Finding the biaxial strain in the (001) plane that gives a target density for TiNbSi2 (Cmmm)

The aim is the biaxial strain in the (001) plane at which TiNbSi2 (Cmmm) has a density of 5.458 g/cm³ (tolerance 0.010 g/cm³). Runs were done with PBEsol in VASP. The setting can only take the values -2.4, -1.2, 0, +1.2 and +2.4 %.

I began at 0 % and got 5.495 g/cm³. Current result: too high. Stretching a crystal usually lowers its density, so the correction points one way, and +1.2 % is the next run. It gives 5.425 g/cm³. Between 0 % and +1.2 % there is no other available setting, and the target, 5.458 g/cm³, lies between their results without either one being within the tolerance. +1.2 % comes closest with 5.425 g/cm³. Interpolating linearly gives roughly +0.6 % for the target.